We calculate the Young's modulus of 13 crystals with the wurtzite structure one after the other with PBE+D3(BJ) in CP2K, until a value lies within 7.00 GPa of 102.56 GPa. Earlier calculations already provide the mean nearest-neighbour distance for each candidate. These values are:

\begin{tabular}{lr}
\hline
candidate & mean nearest-neighbour distance (Å) \\
\hline
AlP & 2.356 \\
InN & 2.178 \\
SnC & 2.194 \\
AlAs & 2.452 \\
InSb & 2.841 \\
LiCl & 2.345 \\
ZnTe & 2.645 \\
ZnSe & 2.457 \\
CdSe & 2.661 \\
AlN & 1.887 \\
InP & 2.557 \\
ZnS & 2.333 \\
CdS & 2.551 \\
\hline
\end{tabular}

Earlier results for crystals with the wurtzite structure show that those with a larger mean nearest-neighbour distance mostly have a lower Young's modulus. This guides the choice of candidates.

Candidate 1, ZnTe, yields 58.20 GPa.

Below target, so the search moves to InP, with a smaller mean nearest-neighbour distance (2.557 Å), and obtains 79.05 GPa.

A straight line through the last two results puts the target at a mean nearest-neighbour distance of about 2.458 Å. Of the remaining crystals, ZnSe comes nearest (2.457 Å) and gives 70.30 GPa.

The result for ZnSe departs from the expected trend, which shows that the mean nearest-neighbour distance is only a rough guide. The search proceeds. Since the value is below the target, the next candidate has a smaller mean nearest-neighbour distance: AlP at 2.356 Å, giving 119.76 GPa.

Since the value is above the target, the next candidate has a larger mean nearest-neighbour distance: AlAs at 2.452 Å, giving 100.81 GPa.

This crystal meets the target of 102.56 GPa, and the search stops here.